Calculations with HSE06@PBE in GPAW, one candidate at a time, are used to find which of 16 crystals that contain sulfur has a band gap of 4.2 eV, allowing 0.1 eV. The crystal structures used here had previously been brought to equilibrium with PBE.

The following table gives the known mean atomic mass for every candidate.

| candidate | structure | mean atomic mass (u) |
|---|---|---|
| Mg3CdS4 | P3m1 | 39.2 |
| ZnSO4 | I-4 | 26.9 |
| Zn2Cd2TeS3 | Pmm2 | 72.4 |
| Zn6Te2SeS3 | P3m1 | 68.6 |
| Al3GaIn4S12 | R3 | 49.7 |
| AlGaS3 | C2/m | 38.6 |
| CaPbS2 | P4/mmm | 77.8 |
| LuAlGa2S6 | R3 | 53.4 |
| Zn4TeSeS2 | Pm | 66.5 |
| Na2H2SO | Pm | 16.0 |
| Cd4Te3S | P-4m2 | 108.1 |
| Ba2TaBiS6 | R-3 | 85.7 |
| Li2H2SO | Pm | 10.7 |
| Ge8Te3Se3S2 | Pmm2 | 79.1 |
| CdPb2S3 | P-3m1 | 103.8 |
| Cs5LiS6 | Amm2 | 72.0 |

Past results for crystals that contain sulfur suggest that a higher mean atomic mass mostly comes with a smaller band gap. The search leans on that tendency when picking candidates.

To start with, Zn4TeSeS2 is calculated and gives 1.7 eV. That is too low, so the next candidate should have a lower mean atomic mass: Na2H2SO, with 16.0 u. It gives 4.0 eV. Following a straight line through the last two points leads to a mean atomic mass of about 11.6 u. The best match left is Li2H2SO, with 10.7 u, and the calculation returns 4.2 eV. That falls inside the tolerance, so this is the crystal the search set out to find.